It is to be determined at which biaxial strain in the (001) plane the band gap of ZnTe (zinc blende) is 0.92 eV, with a tolerance of 0.01 eV. PW91 calculations in PySCF are used for this. The structures used here had been relaxed beforehand with PBE. Only the settings -1, -0.5, 0, +0.5 and +1 % are available for the runs.

A first run was made at 0 %, giving 1.01 eV. The result is too high. Since one run does not show which way to go, a second run was made at -1 %, giving 1.03 eV.

The next run was made on the other side, at +1 %, because the last step had gone the wrong way. It gave 0.92 eV. The tolerance is met, so the search is ended here.